Adjustment of pressure toward a set lattice parameter a for CaS (rock salt)

This search sought the pressure giving CaS (rock salt) a lattice parameter a of 5.6690 Å, within 0.0020 Å. All runs used PET-OMat-S with UPET. Runs were possible only at 0, 0.5, 1 and 1.5 GPa.

The search started at 0 GPa, which gave 5.7165 Å.

The value so far was too high. Since pressure usually shortens the lattice parameters, the next run used 0.5 GPa, which gave 5.7001 Å.

A straight line through the two latest runs gave about 1.45 GPa for the target, so the next run was at 1.5 GPa, the closest available. It gave 5.6702 Å.

As this lay within the tolerance, the search stopped here, having used three runs.